Aim: find the pressure at which Ca2ZnCl2O2 (I4/mmm) has a density of 3.665 g/cm³, within 0.030 g/cm³. Method: PET-OMAD-S, run in UPET. The choice is restricted to 0, 5, 10 and 15 GPa.

First run at 10 GPa: the result is 4.107 g/cm³. The value so far is too high. Since pressure raises the density, the next setting is 5 GPa, on the side this points to. It gives 3.922 g/cm³. On a linear estimate the target lies at about -1.9 GPa. The nearest setting that can be used is 0 GPa. It gives 3.681 g/cm³. That meets the target of 3.665 g/cm³ within the tolerance, so no further runs are needed.